A crystal with a target change in volume per atom among hafnium-doped crystals that contain molybdenum

Among 8 hafnium-doped crystals that contain molybdenum, a crystal with a change in volume per atom of 0.613 % is sought, with a tolerance of 0.020 %. Each candidate is calculated in turn, using PBEsol in the unnamed plane-wave code. The table below lists the distance to the site's neighbours for each candidate. The values come from earlier calculations.

| candidate | crystal structure | defect | mean distance to neighbours (Å) |
|---|---|---|---|
| TiNb2Mo4 | Fmm2 | Hf-doped, cell of 28 atoms | 2.9922 |
| Ta5W4Mo | P4/mmm | Hf-doped, cell of 40 atoms | 2.8041 |
| ZrMo2 | I4_1/amd | Hf-doped, −0.8% biaxial strain in the (001) plane, cell of 24 atoms | 3.1444 |
| MoP | WC type | Hf-doped, cell of 36 atoms | 2.5037 |
| W4Mo | Fmmm | Hf-doped, cell of 35 atoms | 2.7712 |
| TiTa4Mo5 | P4/mmm | Hf-doped, cell of 40 atoms | 2.7810 |
| WMo2 | CdI2 type | Hf-doped, cell of 27 atoms | 2.7665 |
| WMoN2 | P-3m1 | Hf-doped, cell of 36 atoms | 2.1898 |

Earlier results for hafnium-doped crystals that contain molybdenum point to a relation between distance to the site's neighbours and change in volume per atom. A larger distance to the site's neighbours mostly comes with a smaller change in volume per atom. The search is guided by this relation.

The first candidate, Hf-doped WMo2, gives 0.899 %. Since the result is too high, Hf-doped TiNb2Mo4 is chosen next for its larger distance to the site's neighbours of 2.9922 Å. It yields 0.688 %. Line through the last two results: distance to the site's neighbours ≈ 3.0724 Å. Nearest candidate left is Hf-doped ZrMo2 at 3.1444 Å. It gives -0.145 %. The search closes here without a result. The rule that guided it, applied to the values obtained, calls for a distance to the site's neighbours from 2.9922 Å to 3.1444 Å. No untried candidate lies in that range. Of the crystals computed, Hf-doped TiNb2Mo4 came closest, with 0.688 %.